The task here is to find, among 8 crystals of space group I-42d, a crystal whose band gap is 2.89 eV within 0.04 eV. Each candidate is calculated in turn with PBE0 in VASP. Before these calculations, the structures were relaxed with a different method, HSE06.

The known values of the mean atomic mass for all candidates are collected in the table below.

```
candidate,mean atomic mass (u)
InAgSe2,95.16
AlCuTe2,86.43
GaCuTe2,97.12
GaCuS2,49.35
GaCuSe2,72.80
CaPbP2,77.31
InAgS2,71.70
ZnSnP2,61.51
```

Among crystals of space group I-42d, a higher mean atomic mass mostly goes with a smaller band gap, as earlier results show. This tells us which candidates to try first.

1. We begin with InAgSe2, whose band gap comes out at 1.57 eV.
2. Since the value is too low, we choose GaCuS2, which has a lower mean atomic mass of 49.35 u. The calculation yields 2.86 eV.

This crystal therefore meets the target of 2.89 eV within the tolerance, and the search ends after two runs.